We look for the thickness of a film with (110) faces that brings the minimum direct gap of SrS (rock salt) to 2.653 eV, with a tolerance of 0.020 eV, using SCAN calculations in VASP. Structural relaxation was done beforehand, with r2SCAN. Calculations are possible at 4.2, 8.5, 12.7 and 16.9 Å, but not at any setting in between.

At 16.9 Å, the first calculation gives 2.526 eV. At the extreme setting the value is too low. With no setting further out to try, the search has to continue on the opposite side, and 8.5 Å is the next candidate. Its result is 2.715 eV.

Since the target falls between the values obtained at 8.5 Å and 16.9 Å, we try 12.7 Å, which lies between them, and obtain 2.662 eV. As this falls within the tolerance, we stop the search, having made three runs in total.